### Matching a target effective electron mass within a set of crystals that contain lead

We search 13 crystals that contain lead for an effective electron mass of 0.50 mₑ, within 0.05 mₑ, and calculate the effective electron mass for one candidate at a time with PBE+D3(BJ) in VASP 6.6.1. Each candidate's band gap is known from earlier calculations. The values are as follows.

| candidate | band gap (eV) |
|---|---|
| Mg3PbO4 (I4mm) | 2.6 |
| Cs2SnPbBr3Cl3 (Pm) | 1.2 |
| TiPbN2 (P3m1) | 0.4 |
| Si2GePb3Cl18 (R32) | 2.2 |
| SiPbCS (R3m) | 0.5 |
| CdPbI4 (P3m1) | 1.9 |
| CsPbI3 (cubic perovskite) | 1.3 |
| SnPbP2 (P3m1) | 0.5 |
| HfPbN2 (P3m1) | 1.0 |
| GePbCl6 (P312) | 2.1 |
| HgPbTeSe (P6_3mc) | 0.5 |
| SrPbF4 (P4/nmm) | 4.2 |
| ZrPbN2 (P3m1) | 0.9 |

To choose the next candidate, I rely on earlier results for crystals that contain lead: those with a larger band gap mostly have a larger effective electron mass. Our first calculation treats Cs2SnPbBr3Cl3 and gives an effective electron mass of 0.20 mₑ. The value falls short of the target. We therefore try CsPbI3, which has a larger band gap of 1.3 eV, and obtain 0.16 mₑ. The result for CsPbI3 moves away from the target, against the rule of thumb, so the band gap is not all that counts. We continue the search. To raise the result, we look for a crystal with a larger band gap. CdPbI4, at 1.9 eV, gives 0.51 mₑ. That is close enough to 0.50 mₑ, and the search ends with this crystal.